Aim: find the biaxial strain in the (100) plane at which Zn3BeCd4Te8 (Pm) has a volume per atom of 30.2 Å³, within 0.1 Å³. Method: PET-MAD-S 1.6, run in UPET. The choice is restricted to -2, -1, 0 and +1 %.

Starting at 0 %, the value comes out at 30.9 Å³.

−1 % is tried next because the value so far is too high and stretching a crystal usually gives it more volume. The result is 30.5 Å³.

The last two runs, joined by a straight line, point to about −1.8 %. The run is made at −2 %, the nearest setting, and gives 30.2 Å³.

This lies close enough to the target of 30.2 Å³, and the search stops after three runs.